Using PBEsol in the unnamed plane-wave code, we searched for the biaxial strain in the (0001) plane at which the band gap of GeC (P3m1) equalled 1.44 eV within 0.02 eV. The available settings were -4.5, -3, -1.5 and 0 %, and no calculations were made between or beyond them.

At 0 %, the first calculation gave 1.77 eV. With the first run at the end of the available range and its result too high, every remaining candidate lay on one side. We took -3 % next and obtained 1.61 eV. The last step went the right way but not far enough, so the next run was made further on, at -4.5 %. It gave 1.45 eV. This was within the tolerance of the target, and the search ended after three runs.